## A search among crystals that contain aluminium for a given band gap

The goal was to identify which of 12 crystals that contain aluminium has a band gap of 3.472 eV to within 0.100 eV. For this purpose, the band gap was calculated with HSE06@PBE in GPAW, one candidate after another. Structural relaxation had been carried out separately with r2SCAN before the properties were computed. For all candidates, the mean atomic mass is available in advance and is summarized below.

| candidate | mean atomic mass (u) |
|---|---|
| GaAlN2 (C2/m) | 31.18 |
| Al3BAs2P2 (Pm) | 37.94 |
| AlGa2As3 (I-4m2) | 65.20 |
| AlGaIn2S6 (P1) | 51.87 |
| Al3AsP2 (Cm) | 36.30 |
| AlInCd2O5 (P6_3/mmc) | 49.62 |
| AlIn3As4 (P-43m) | 83.89 |
| HfAl2MoO8 (Cm) | 38.03 |
| AlIn2Sb3 (I-4m2) | 103.65 |
| Al4SbAs3 (Amm2) | 56.81 |
| AlGaAg2Te4 (I-4) | 102.86 |
| AlInAs2 (I-42d) | 72.91 |

For crystals that contain aluminium, a higher mean atomic mass has mostly been found alongside a smaller band gap in earlier results, which informed the order in which candidates were examined.

We began with AlIn2Sb3, for which the calculation yields 0.771 eV.

This is below the target, so we turned to a crystal with a lower mean atomic mass, namely GaAlN2 (31.18 u), which gives 3.462 eV.

With agreement within the tolerance, this crystal is the one sought, found after two runs.